The aim is an effective hole mass of 0.785 mₑ for InPS4 (I-4), within 0.002 mₑ. The pressure required is searched for with PBE in VASP 6.6.1. Calculations are available for 0, 1, 2, 3 and 4 GPa only.

Starting at 0 GPa, a value of 0.936 mₑ is obtained. The first run was made at the extreme setting and gave a value that is too high, so only settings on one side remain. The next run, at 2 GPa, gives 0.804 mₑ. Since the last step fell short, the setting is moved further in the same direction, to 3 GPa. This yields 0.785 mₑ. The target is thus met within the tolerance after three runs.